# The share of In replaced by Ga at which InAs (wurtzite) attains a given mean nearest-neighbour distance

The share of In replaced by Ga is sought at which InAs (wurtzite) has a mean nearest-neighbour distance of 2.5102 Å, within 0.0100 Å, using calculations with PBE in the unnamed plane-wave code. Runs could be performed at 0, 25, 50, 75 and 100 % and at no other settings.

The search starts at 25 %, which gives 2.6068 Å. This is too high, and a single run does not show which way to go, so a second run is made at 75 %. It gives 2.5135 Å. The search thus ends after two runs, the target of 2.5102 Å being met within the tolerance.